**Search over biaxial strain in the (001) plane for a target density in Al2CdSe4 (I-4)**

At which biaxial strain in the (001) plane does the density of Al2CdSe4 (I-4) come to 4.419 g/cm³, within 0.004 g/cm³? The question was answered with PBEsol calculations carried out in CP2K. Runs are available at 0, +0.8, +1.6 and +2.4 % and at no other settings, which means the setting in question can only be one of these.

The initial run is made at 0 % and gives 4.451 g/cm³. It is known that stretching a crystal usually lowers its density. With the current value too high, this pointed the search toward +0.8 %, and the run there gave 4.422 g/cm³. Since the value is within the tolerance, the search ends at this run, having used two runs in total.